A crystal of the required mean nearest-neighbour distance among crystals of space group R-3m

Using PET-OMat-S in UPET, we calculated the mean nearest-neighbour distance of one candidate at a time, looking among 11 crystals of space group R-3m for a value of 3.2563 Å within 0.0400 Å. The known mean atomic mass of each candidate is given below.

<table>
<tr><th>candidate</th><th>mean atomic mass (u)</th></tr>
<tr><td>TaVGe2</td><td>94.29</td></tr>
<tr><td>ScAlN2</td><td>24.99</td></tr>
<tr><td>Zr4HfC2N3</td><td>60.94</td></tr>
<tr><td>ZrGeN2</td><td>47.97</td></tr>
<tr><td>Ti2Al3</td><td>35.34</td></tr>
<tr><td>LiMoC2</td><td>31.73</td></tr>
<tr><td>InBiTe2</td><td>144.75</td></tr>
<tr><td>AgSbTe2</td><td>121.21</td></tr>
<tr><td>Ni3Pb2S2</td><td>93.51</td></tr>
<tr><td>Mn2GaAg4Si</td><td>79.90</td></tr>
<tr><td>FeMo3</td><td>85.92</td></tr>
</table>

Among crystals of space group R-3m, earlier results showed that the mean nearest-neighbour distance was mostly larger where the mean atomic mass was higher. The search followed this trend.

The search started with Mn2GaAg4Si. Its mean nearest-neighbour distance was 2.7639 Å.

Since the value was below the target, the search moved to a higher mean atomic mass with AgSbTe2, at 121.21 u, which gave 3.0328 Å.

The last value fell short of the target, so InBiTe2, with its higher mean atomic mass of 144.75 u, was calculated next, giving 3.2309 Å.

With the value inside the tolerance around the target of 3.2563 Å, this crystal was the answer, found after three runs.